The following question is considered: at which pressure is a lattice parameter a of 4.18 Å obtained for Al2GaSb2As (Imm2), within 0.01 Å? It is answered by calculations with MACE-MPA-0 in MACE. The settings open to calculation are restricted to 0, 1.5, 3, 4.5 and 6 GPa.

At 0 GPa, the first run yields 4.28 Å.

Because the current result is too high and pressure usually shortens the lattice parameters, the search proceeds to 1.5 GPa. The value found there is 4.24 Å.

A further step in the same direction is needed, and the run at 3 GPa gives 4.21 Å.

A straight line through the last two runs reaches the target at about 4.5 GPa. The nearest available setting is 4.5 GPa, which gives 4.18 Å.

The deviation from the target of 4.18 Å is within the tolerance, so the search stops here, after four runs in all.